# Adjustment of the density of RuRe3 (Imm2) by strain along [001] under uniaxial stress

The aim is to determine the strain along [001] under uniaxial stress for which RuRe3 (Imm2) attains a density of 18.710 g/cm³, within a tolerance of 0.010 g/cm³. The calculations are carried out in UPET 0.3.1 with PET-OMat-S. Calculations are available only at the following settings: -3.6, -2.4, -1.2 and 0 %.

The first run, at -3.6 %, gives 18.914 g/cm³. So far the result is too high. It is known that stretching a crystal usually lowers its density. The search therefore moves to -1.2 %, which yields 18.709 g/cm³. The target is thus met at -1.2 %, with a value of 18.709 g/cm³. The search took two runs. If the runs are interpolated, a value of precisely 18.710 g/cm³ corresponds to a setting of approximately -1.21 %.